Screening of crystals that contain gallium for a target band gap

The task is to find, among 15 crystals that contain gallium, one whose band gap equals 4.276 eV within 0.200 eV. Each candidate is calculated in turn with GPAW 26.7.0 at the r2SCAN level. The calculations were performed on structures previously relaxed at the PBE level.

Known values of the mean atomic mass are given for all candidates in the following table.

| candidate | structure | mean atomic mass (u) |
|---|---|---|
| GaInAsP | C2 | 72.6 |
| Al3Ga | P2_1/m | 37.7 |
| Li2GaInO4 | P-3m1 | 32.8 |
| Ga3In3SbAs5 | Cm | 87.5 |
| Ga4AsP3 | P-43m | 55.8 |
| AlGaO3 | R-3 | 28.9 |
| AlGaCu2O4 | P-3m1 | 36.0 |
| AlGaInBN4 | Pm | 34.8 |
| Al2GaB3P6 | Cm | 28.5 |
| Al3GaO6 | R-3 | 24.7 |
| GaIn5As6 | Cm | 91.1 |
| GaBP2 | I2_12_12_1 | 35.6 |
| Al2GaBN4 | Pm | 23.8 |
| Ga5InP6 | Cm | 54.1 |
| Al2GaIn2As4P | Cm | 68.4 |

Earlier results for crystals that contain gallium show that a higher mean atomic mass mostly goes with a smaller band gap. This is used to guide the choice of candidates.

The first crystal calculated is Al2GaB3P6, with a band gap of 0.807 eV.

Too low a value calls for a lower mean atomic mass, and Al2GaBN4, with 23.8 u, is calculated next, yielding 4.142 eV.

This is the crystal that was sought, and the search ends after two runs.